At which biaxial strain in the (0001) plane does the density of Ag (hcp) come to 10.287 g/cm³, within 0.030 g/cm³? This was answered with EAM calculations in LAMMPS 22 Jul 2025. Runs were possible only at -1.5, 0, +1.5 and +3 %.

The first run, at 0 %, gave 10.475 g/cm³. It is known that stretching a crystal usually lowers its density. Because the current value was too high, +1.5 % was chosen next. It gave 10.283 g/cm³.

The result fell inside the tolerance, so no further runs were made. The search took two runs. Between the runs, 10.287 g/cm³ itself corresponded to about +1.47 %, by interpolation.